Adjustment of shear strain between [100] and [001] for a prescribed mean nearest-neighbour distance of TaAlRu2 (P4/mmm)

For TaAlRu2 (P4/mmm), the shear strain between [100] and [001] is to be found at which the mean nearest-neighbour distance equals 2.645 Å to within 0.001 Å. The question is answered by calculations with r2SCAN, using VASP 6.6.1. No settings other than 0, +0.75, +1.5 and +2.25 % were considered in the calculations.

The value obtained in the first run, at 0 %, is 2.659 Å.

A value that was too high was obtained in the first run, which used one of the two extreme settings. The remaining candidates all lay on one side, and +1.5 % was taken next. The result was 2.645 Å. The deviation from the target is within the tolerance. The search was therefore closed.